In this protocol the biaxial strain in the (11-20) plane is varied until the mean nearest-neighbour distance of Mg2Zn3CdO6 (P3m1), calculated with MACE-MPA-0 in MACE, matches 2.1479 Å within 0.0010 Å. Only the settings -1, 0, +1 and +2 % are admissible in the runs, which means that the search proceeds over these values alone.

The first run, at 0 %, gives 2.1690 Å. As the current result is too high and stretching a crystal usually moves its atoms apart, the search continues on the side this indicates, with -1 %. That run gives 2.1484 Å. That is close enough to the target, so the search stops at this point, having taken two runs.